Using PBE in VASP, we search for the share of Cd replaced by Ca that brings the density of ZnCd3O4 (P-43m) to 3.19 g/cm³, accepting any result within 0.10 g/cm³. The calculations can be done at 0, 33.3, 66.7 and 100 % and at no other settings.

Our first calculation was done at 66.7 %. It gives 4.15 g/cm³. The value is above the target. With only one point we cannot yet see the direction, so the next run was at 100 %, giving 3.15 g/cm³. That result falls inside the tolerance, and the search ends after two runs.